Value of strain along [0001] under uniaxial stress giving a required volume per atom for Cu2TeSe (P-6m2)

Runs with PET-OMAD-S in UPET 0.3.1 determine at which strain along [0001] under uniaxial stress the volume per atom of Cu2TeSe (P-6m2) comes to 18.104 Å³, within 0.006 Å³. The settings open to calculation are -1.6, -0.8, 0, +0.8 and +1.6 %, and no others.

A first run at 0 % yields 18.145 Å³. So far the result is too high, and because stretching a crystal usually gives it more volume, the search moves to -1.6 %: 18.085 Å³.

The last two runs, joined by a straight line, put the target at about -1.09 %. The run at -0.8 %, nearest available, gives 18.116 Å³. No available setting gives 18.104 Å³ within the tolerance. It falls between the results for -1.6 % and -0.8 %, and the closer of these is -0.8 %, with 18.116 Å³. Linear interpolation suggests about -1.11 %.